Which biaxial strain in the (001) plane gives Zn3CdO4 (Amm2) an in-plane stress of 0.5 GPa, within 0.1 GPa? We address this with PET-OMAD-S calculations in UPET. Calculations are available only at -1, -0.5, +0.5 and +1 %.

At +1 %, the first calculation yields 0.8 GPa. The current result is too high. It is known that more stretching needs more tensile stress. This points to -0.5 %, which yields -0.4 GPa. A linear estimate places the target near +0.62 %. The closest available setting is +0.5 %. The run gives 0.4 GPa. With this result inside the tolerance, the search stops.